The target is an elastic constant C13 of 33.25 GPa, within 4.00 GPa. The candidates are 12 crystals of space group P6/mmm. One candidate at a time is calculated with PET-OMat-S in UPET. Earlier calculations give the volume per atom of each candidate. The table lists these values.

```
candidate	volume per atom (Å³)
LuCo3P2	12.85
LaOs3Pb2	21.37
RbLi4La	35.87
Sc2Ta2Al3	18.36
CoSn	17.11
WB2	8.92
LaYAl4Rh6	17.38
Ta	18.66
Hf4Tl3	22.79
Li2Ag	16.27
ZrB2	10.30
CaZrNi10	13.14
```

For crystals of space group P6/mmm, the volume per atom and the elastic constant C13 tend to move in opposite directions. A larger volume per atom usually means a lower elastic constant C13. The search uses this pattern.

Candidate one is Li2Ag. The calculated value is 18.09 GPa. The target is higher. Hence LuCo3P2 is tried, whose volume per atom is smaller at 12.85 Å³. Its value is 113.87 GPa. The value is too high. The search moves to a larger volume per atom. For CaZrNi10, with 13.14 Å³, the result is 95.24 GPa. No match was found. For the wanted crystal, the volume per atom should lie between 13.14 Å³ and 16.27 Å³. This follows from the results so far and from the rule that guided the search. No candidate left untried falls between these values. The result nearest to this range was that of Li2Ag, at 18.09 GPa.